In this part I wanted to find out at which biaxial strain in the (001) plane the density of LaYAl2O6 (P4/mmm) reaches 5.619 g/cm³, within 0.020 g/cm³. To answer this I ran calculations with PBE in GPAW 26.7.0. Only -1.5, 0, +1.5 and +3 % could be used as settings in my runs.

I began with a run at 0 %, which gave 5.856 g/cm³.

Because stretching a crystal usually lowers its density, and my value was too high, I tried +3 % next and obtained 5.626 g/cm³.

That is close enough to the target of 5.619 g/cm³, and the search ended after two runs.